Search over strain along [100] under uniaxial stress for a prescribed transverse strain of AlB5P6 (Cm)

The question addressed here is which strain along [100] under uniaxial stress gives AlB5P6 (Cm) a transverse strain of −0.325 %, with a tolerance of 0.030 %. The answer is obtained from GFN1-xTB calculations in tblite 0.8.0. Runs can be carried out at -1.6, -0.8, +0.8 and +1.6 % only.

The first run, at −1.6 %, gives 0.341 %. With the value too high, the relation that a crystal that is stretched in one direction usually shrinks across it determines the side on which to continue. The run at −0.8 % returns 0.168 %. A linear estimate based on the last two results places the target near +1.48 %. The run is made at the closest available setting, +1.6 %, and yields −0.324 %. The result matches the target within the tolerance, and the workflow stops after three runs.